At which biaxial strain in the (10-10) plane does the Fermi velocity of In2AsN (P3m1) hit 3.62 ×10⁵ m/s, within 0.01 ×10⁵ m/s? We find out by running PBEsol calculations in GPAW 26.7.0. Keep in mind that the calculations can only be done at -1.5, -1, -0.5 and 0 %.

Starting point: 0 %, which gives 3.58 ×10⁵ m/s. Too low at the very first setting, which was already at the edge of the range. So the search can only continue on one side, and -1 % is the next stop. It returns 3.67 ×10⁵ m/s. The straight line through the two most recent runs hits the target around -0.44 %. At -0.5 %, the nearest available setting, we get 3.62 ×10⁵ m/s. Good enough: it is inside the tolerance band around 3.62 ×10⁵ m/s, so no further runs are needed.